# Search over biaxial strain in the (001) plane for the mean nearest-neighbour distance of Hf3Nb2O10 (I4/mmm)

Question: at which biaxial strain in the (001) plane does the mean nearest-neighbour distance of Hf3Nb2O10 (I4/mmm) reach 2.1778 Å, within 0.0020 Å? The answer is obtained from r2SCAN calculations in VASP. Calculations are available only at -2.4, -1.2, 0, +1.2 and +2.4 %.

An initial calculation at +2.4 % gives 2.1918 Å. It is known that stretching a crystal usually moves its atoms apart. As the value so far is too high, the search continued with +1.2 %. The result was 2.1788 Å. This satisfies the tolerance for the target value 2.1778 Å, and the search ends after two runs.